**Adjusting biaxial strain in the (010) plane to reach a target mean nearest-neighbour distance for SrHfRu4Si4 (C2/m)**

The task is to find the biaxial strain in the (010) plane at which SrHfRu4Si4 (C2/m) has a mean nearest-neighbour distance of 2.483 Å, to within 0.001 Å. I use PBEsol in VASP for the runs. Runs are possible at -1.6, -0.8, 0, +0.8 and +1.6 %, and at no settings outside this list.

At 0 %, the first calculation yields 2.474 Å. At this point the result was too low. It is known that stretching a crystal usually moves its atoms apart, so the next run used +1.6 % and gave 2.483 Å. This result is close enough to the target of 2.483 Å, and I end the search after two runs.